# The pressure that gives Zr5CuPb3 (P6_3/mcm) a chosen volume per atom

The target is a volume per atom of 22.10 Å³ for Zr5CuPb3 (P6_3/mcm), within 0.02 Å³. The setting to vary is pressure. Each run uses MACE-MPA-0 in MACE 0.3.16. The settings at which a calculation may be performed are restricted to 0, 0.5, 1 and 2 GPa.

Start at 0.5 GPa. The result is 22.21 Å³. So far the result was too high. It is known that pressure lowers the volume per atom. That pointed to 2 GPa as the next setting. The run gave 21.93 Å³. Draw a straight line through the last two results. It meets the target near 1.09 GPa. The closest setting is 1 GPa, which gives 22.11 Å³. The value is close enough to the target. No further runs are needed.